**Sn3Pb4Se2S5 (R3m): reaching a target volume per atom by varying the biaxial strain in the (0001) plane**

We want to find the biaxial strain in the (0001) plane at which the volume per atom of Sn3Pb4Se2S5 (R3m) reaches 26.701 Å³, within 0.040 Å³. To answer this, we run PET-MAD-S 1.6 calculations in UPET 0.3.1. We are restricted here to a fixed set of settings, namely -3, -2, -1 and 0 %.

At -3 %, the first calculation yields 25.979 Å³. We know that stretching a crystal usually gives it more volume. With the current value too low, this points to -1 % as the next setting, and the run there gives 26.454 Å³. A linear estimate from the last two runs points to about 0.0 %. The nearest setting we can use is 0 %, and it gives 26.683 Å³. Since this falls within the tolerance, the search ends after three runs.